For Zr2HfTiSe8 (P2/m), the biaxial strain in the (100) plane is varied until the volume per atom reaches 24.619 Å³ within 0.040 Å³. Each run is an r2SCAN+D3(BJ) calculation in VASP 6.6.1. No values are stored for settings other than -1, -0.5, 0, +0.5 and +1 %.

At 0 %, the starting run gives 24.507 Å³. The value so far is too low. Since stretching a crystal usually gives it more volume, the next run uses +1 %, which gives 24.878 Å³. The last two runs, joined by a straight line, point to about +0.30 %. The nearest setting available is +0.5 %, and it gives 24.693 Å³. Neither 0 % nor +0.5 % gives a result within the tolerance, even though these neighbouring settings enclose the target of 24.619 Å³. The better of the two is +0.5 %, at 24.693 Å³. A linear estimate between them puts the target at about +0.30 %.